The search asks which of 11 crystals of space group I-4 has a formation energy of 0.24 eV/atom, within 0.02 eV/atom. The formation energy is calculated with WC in SIESTA, one candidate at a time.

For each candidate, the mean nearest-neighbour distance is already available from earlier calculations and is collected in the table that follows.

```
candidate   mean nearest-neighbour distance (Å)
GaInHgTe4                                 2.716
MgHgPb2As4                                2.665
ZnAu2SiS4                                 2.264
AlGaCu2S4                                 2.287
MgGa2Te4                                  2.678
MgCdSi2As4                                2.444
AlGaAu2S4                                 2.341
Zn2SiSnBi4                                2.745
Cd2GeSnAs4                                2.538
InTlAg2S4                                 2.513
Cd2SiGeAs4                                2.459
```

Since earlier results for crystals of space group I-4 show that those with a larger mean nearest-neighbour distance mostly also have a higher formation energy, the mean nearest-neighbour distance served as a guide in choosing the next candidate. The search starts with MgCdSi2As4, whose formation energy comes out at −0.20 eV/atom. The result is too low. A crystal with a larger mean nearest-neighbour distance is chosen next, namely GaInHgTe4, with 2.716 Å, and the calculation gives −0.27 eV/atom. The result for GaInHgTe4 moved away from the target, against the rule of thumb, which shows that the mean nearest-neighbour distance is not all that matters. The search continues from here. Since the value lies below the target, the search moves to a larger mean nearest-neighbour distance and takes Zn2SiSnBi4 (2.745 Å), which yields 0.25 eV/atom. This crystal is the one that was looked for, and the search stopped here.